**Screening crystals of space group Ama2 for a given band gap**

The aim was to find, among 8 crystals of space group Ama2, a crystal whose band gap is 2.94 eV to within 0.20 eV. Each candidate was calculated separately using LDA in GPAW 26.7.0. The geometries used here come from an earlier relaxation with PBEsol. The candidates and their known mean atomic masses are as follows.

<table>
<tr><th>candidate</th><th>mean atomic mass (u)</th></tr>
<tr><td>TaNbC2</td><td>74.47</td></tr>
<tr><td>Ga2SnO4</td><td>46.02</td></tr>
<tr><td>CuAg2AsSe4</td><td>83.76</td></tr>
<tr><td>Ga2PbO4</td><td>58.66</td></tr>
<tr><td>Al2PbO4</td><td>46.45</td></tr>
<tr><td>VMnBe</td><td>38.30</td></tr>
<tr><td>MgAg2GeTe4</td><td>102.88</td></tr>
<tr><td>SiO2</td><td>20.03</td></tr>
</table>

For crystals of space group Ama2, previous results indicate that the mean atomic mass and the band gap tend to move in opposite directions: where the mean atomic mass is higher, the band gap is mostly smaller. This informs the order of candidates.

1. The first candidate is TaNbC2, with a calculated band gap of 0.00 eV.
2. Since the result is below the target, I chose a crystal with a lower mean atomic mass, namely Ga2SnO4 (46.02 u), which gave 2.93 eV.

That matches the target of 2.94 eV, so this crystal is the one looked for.